### A crystal with the wanted band gap among crystals that contain aluminium

Task: among 15 crystals that contain aluminium, locate one whose band gap lies within 0.1 eV of 1.4 eV. Each candidate gets its own mBJ calculation in VASP. The structures come from an earlier relaxation with PBE, a different method from the one used here.

Known beforehand for all candidates, the mean atomic mass is:

```
candidate,structure,mean atomic mass (u)
AlGa2InSb3As,Cm,90.2
YAl2GaN4,Cmmm,33.6
HfAl2SnO6,P4/mmm,44.7
GaAlAs2,P-4m2,61.6
AlGaIn2N4,Pmm2,47.8
Al3GaAs3P,R3m,50.8
Al2GaInAsP3,Ima2,50.8
Y2ScAlN4,I4/mmm,38.2
AlGaO3,R-3,28.9
La2YAl3O9,Cmmm,39.4
Al2InN3,Pm,35.1
AlGa2InSbAs3,Cm,78.5
Lu2Al3N5,Immm,50.1
LiAlW2O8,P2,44.1
ScAlGa2As4,Pm,63.9
```

Within crystals that contain aluminium, earlier results show that a higher mean atomic mass mostly means a smaller band gap. The search relies on this rule for these crystals only.

We begin the search at AlGaO3, which yields 5.7 eV. Too high. We pick AlGa2InSbAs3 with a higher mean atomic mass of 78.5 u and obtain 0.9 eV. The result lies below the target. Next is ScAlGa2As4, whose mean atomic mass is lower (63.9 u), and it yields 1.4 eV. That settles it. This crystal is the one sought, found after three runs.